For Mg3CdO4 (Pm-3m), which pressure gives a volume per atom of 10.194 Å³, within 0.020 Å³? We answer this with calculations in SIESTA, using LDA. Calculations can be run only at the following settings: 0, 1.5, 3, 4.5 and 6 GPa.

The search starts at 0 GPa. The result there is 10.388 Å³.

So far the result is too high. Given that pressure lowers the volume per atom, the setting on the side indicated is 3 GPa, and it yields 10.200 Å³. That is close enough to the target to count, and the search ends here.